The question here is which strain along [100] under uniaxial stress gives Al3Ga3AsP5 (Pmm2) a minimum direct gap of 1.537 eV, to within 0.001 eV. Calculations with PBE, run in VASP, are used to answer it. Within this protocol, a run can be made at each of -1, -0.5, 0, +0.5 and +1 %, and at no setting outside this list.

Run 1 is made at 0 %. It gives 1.527 eV.
Since the result is too low and the direction of change is not yet known, a second setting, +1 %, is tested. It gives 1.540 eV.
With the target between the values at 0 % and +1 %, the next setting is +0.5 %, which lies between them. The result is 1.537 eV.
With this the target of 1.537 eV is met within the tolerance, and the search is complete.